Using UPET 0.3.1 with PET-MAD-S 1.6, the volume per atom was computed candidate by candidate to find which of 9 crystals that contain gallium comes to 12.2 Å³ within 0.6 Å³.

Below, the candidates are listed together with their mean atomic mass, which is known beforehand.

```
candidate      structure  mean atomic mass (u)
AlGa2InBi2As2         Pm                106.13
AlGa3In2N6            Cm                 45.82
Ga2InB2N5          I-4m2                 34.59
AlGa2AsP2         C222_1                 50.55
GaSb2As2P          I-4m2                 82.34
YGa3            P6_3/mmc                 74.52
Y3Ga2N5             C2/m                 47.62
Zn3AlGa4            Imm2                 62.75
Al2Ga5InAs8           Cm                 69.80
```

In earlier results for crystals that contain gallium, a higher mean atomic mass usually came with a larger volume per atom. Candidates were selected with this in mind.

The first candidate is Ga2InB2N5, with a calculated volume per atom of 9.6 Å³. Since the value is below the target, the next choice is AlGa3In2N6, whose mean atomic mass is higher at 45.82 u. The result is 12.5 Å³. The search thus ends with this crystal, which meets the target within the tolerance.